A crystal with a specified electron affinity from among films with (010) faces that contain arsenic

Calculations with GPAW 26.7.0 at the PBE level were carried out candidate by candidate to find which of 12 films with (010) faces that contain arsenic has an electron affinity of 4.326 eV within 0.030 eV. Earlier calculations provide the band gap for every candidate, as summarized below.

\begin{tabular}{lrrr}
\hline
candidate & crystal structure & film & band gap (eV) \\
\hline
Al4As3P(010) & Cm & 6.0 Å & 0.345 \\
AlIn2AsP2(010) & Imm2 & 12.4 Å & 1.212 \\
Al2Ga2InAs5(010) & Cm & 4.1 Å & 1.750 \\
In3SbAsP(010) & Cm & 8.9 Å & 0.910 \\
In5As2P3(010) & Cm & 4.3 Å & 1.707 \\
Al3AsP2(010) & Imm2 & 11.7 Å & 1.081 \\
Ga3SbAs2(010) & Imm2 & 18.8 Å & 0.379 \\
AlGaInAs3(010) & Imm2 & 10.4 Å & 0.808 \\
Al2In3As4P(010) & Cm & 8.4 Å & 1.268 \\
Al3Ga3Bi2SbAs3(010) & Cm & 19.2 Å & 0.304 \\
Ga3InAs4(010) & Cm & 8.3 Å & 1.226 \\
AlGaSbAs(010) & Cm & 8.4 Å & 1.065 \\
\hline
\end{tabular}

Earlier results for films with (010) faces that contain arsenic show that those with a larger band gap mostly have a smaller electron affinity. This guides the choice among the candidates.

1. The search starts with Al4As3P(010), which yields an electron affinity of 5.057 eV.
2. Being too high, this led us to a candidate with a larger band gap, namely Al2In3As4P(010) (1.268 eV), for which the calculation gives 3.912 eV.
3. On a linear estimate, the target should be met at a band gap near 0.934 eV. In3SbAsP(010), with a band gap of 0.910 eV, is the nearest of the remaining crystals and gives 3.972 eV.
4. Being too low, this led us to a candidate with a smaller band gap, namely Ga3SbAs2(010) (0.379 eV), for which the calculation gives 4.208 eV.

The search therefore concludes without finding a suitable crystal. According to the guiding rule and the values obtained so far, the band gap of the wanted crystal should lie between 0.345 eV and 0.379 eV, but every untried candidate lies outside this window. The nearest value, 4.208 eV, was found for Ga3SbAs2(010).